Maximum gap near the Fermi level as a selection criterion for point defects in crystals that contain gallium

The aim is to identify which of 14 point defects in crystals that contain gallium has a maximum gap near the Fermi level of 1.4 eV, within 0.1 eV. The maximum gap near the Fermi level is calculated for one candidate at a time, using r2SCAN in the unnamed plane-wave code.

Earlier calculations provide the distance to the site's neighbours for every candidate, as summarised in the following table.

```
candidate    crystal structure                      defect  mean distance to neighbours (Å)
ScGaCu2O4                P-3m1  Zn-doped, cell of 32 atoms                           2.1224
AlGa2In2As5                R3m  Cd-doped, cell of 40 atoms                           2.6145
Sc2GaIn2N5                 R3m   C-doped, cell of 40 atoms                           2.2764
Al2Ga4P5N                   C2  Pb-doped, cell of 36 atoms                           2.4587
RbGaSbH                   P3m1  Bi-doped, cell of 36 atoms                           2.7606
GaSb               zinc blende  Zn-doped, cell of 32 atoms                           2.6168
AlGa5N6                   P3m1  Pb-doped, cell of 48 atoms                           2.2051
AlGaIn2N4                   Cm                    16.7% Si                           1.7882
GaTlTeSe                  Ama2  As-doped, cell of 32 atoms                           2.4685
ZnAlGaO4                  Imma  In-doped, cell of 28 atoms                           2.0856
GaAl3As4                  Amm2  Si-doped, cell of 64 atoms                           2.4002
Al2GaB2N5                  R3m  Cd-doped, cell of 40 atoms                           2.0709
Ga2Se3                      Cc  Cd-doped, cell of 50 atoms                           2.6372
AlGaIn2O6                P-6m2  Zr-doped, cell of 30 atoms                           2.1484
```

Earlier results for point defects in crystals that contain gallium show that those with a larger distance to the site's neighbours mostly have a smaller maximum gap near the Fermi level. This relation is used to guide the choice of candidates.

For Zr-doped AlGaIn2O6, the first crystal considered, the calculation gives 2.7 eV.

Being above the target, this result points to a crystal with a larger distance to the site's neighbours. Zn-doped GaSb, whose distance to the site's neighbours is 2.6168 Å, gives 0.5 eV.

The straight line through the two latest results reaches the target at a distance to the site's neighbours near 2.4252 Å. Si-doped GaAl3As4, whose distance to the site's neighbours of 2.4002 Å is the closest among those left, gives 1.4 eV.

This crystal is therefore the one sought, and the search ends after three runs.